The aim of this series of runs is to find the strain along [100] under uniaxial stress at which the density of TaNb3AsP3 (Pmm2) reaches 8.160 g/cm³, within 0.004 g/cm³. Each run is a PBEsol calculation in GPAW. The settings available for runs are -1.5, -0.75, 0, +0.75 and +1.5 %, and each run uses exactly one of them.

Starting at 0 %, the value obtained is 8.182 g/cm³.

The result up to here was too high. Given that stretching a crystal usually lowers its density, the appropriate next setting was +0.75 %, and it gave 8.159 g/cm³. This is within the tolerance of the target, so the search ended here after two runs.